## Screening films with (10-10) faces for a target electron affinity

The question is which of 8 films with (10-10) faces has an electron affinity of 2.239 eV, to within 0.050 eV. The electron affinity is calculated for one candidate at a time with RPBE in GPAW. The geometries used here come from an earlier relaxation with PBEsol. The table below gives the band gap of every candidate, taken from earlier calculations.

```
candidate          crystal structure                   film  band gap (eV)
GaN(10-10)                  wurtzite                  5.5 Å           2.02
SnO2(10-10)                   P3_121                 10.6 Å           1.31
CdSe(10-10)                 wurtzite                 11.2 Å           1.29
AlGa3In2N6(10-10)               P31m                 14.8 Å           1.34
BP(10-10)                          –  8 Å, B at the surface           0.70
InAs(10-10)                 wurtzite                  3.7 Å           1.59
SiC(10-10)                  wurtzite       13.3 Å, H-capped           2.64
Sc2GaN3(10-10)                 P-3m1                 10.8 Å           1.13
```

The choice is steered by earlier results for films with (10-10) faces, in which band gap and electron affinity mostly move in opposite directions, a larger band gap going with a smaller electron affinity.

Starting with CdSe(10-10): 4.270 eV.

As the result is above the target, the next candidate should have a larger band gap. SiC(10-10), at 2.64 eV, comes out at 2.250 eV.

This crystal is the one sought, and the search ends.